## Selecting a crystal by effective electron mass from a set of crystals of three elements

In this exercise we search among 13 crystals of three elements for one whose effective electron mass is 0.436 mₑ within 0.010 mₑ. Each candidate is calculated in turn with LDA in VASP 6.6.1.

We start from what earlier calculations have already established, namely the minimum direct gap of each candidate, given in the table that follows.

| candidate | structure | minimum direct gap (eV) |
|---|---|---|
| Ge2SnO6 | C222 | 2.6 |
| SbSI | Pnma | 1.6 |
| CsPt2Se3 | R-3m | 0.9 |
| AlGeTe3 | P-31m | 0.9 |
| KZnF3 | cubic perovskite | 5.8 |
| AlInO3 | P6_3/mmc | 2.8 |
| Al7AsP6 | R3m | 2.1 |
| Al2GaP3 | P3m1 | 2.0 |
| Ga3InO6 | R3 | 2.5 |
| Zn5HgTe6 | P3m1 | 0.5 |
| Al2SbAs | R3m | 0.4 |
| Zr3HfS8 | P-4m2 | 0.7 |
| ScIn5N6 | P31m | 0.8 |

Among crystals of three elements, earlier results show that a larger minimum direct gap mostly goes with a larger effective electron mass. This trend helps us decide which candidate to try next.

The search opens with SbSI, whose effective electron mass is 0.309 mₑ. The value lies below the target, so the next candidate should have a larger minimum direct gap. We take AlInO3, with 2.8 eV, and obtain 0.281 mₑ. The result for AlInO3 moved away from the target, against the rule of thumb, so the minimum direct gap is not all that counts. We continue the search. Since the result is too low, we choose KZnF3, whose minimum direct gap of 5.8 eV is larger. The calculation gives 0.441 mₑ. This crystal is therefore the one we were looking for.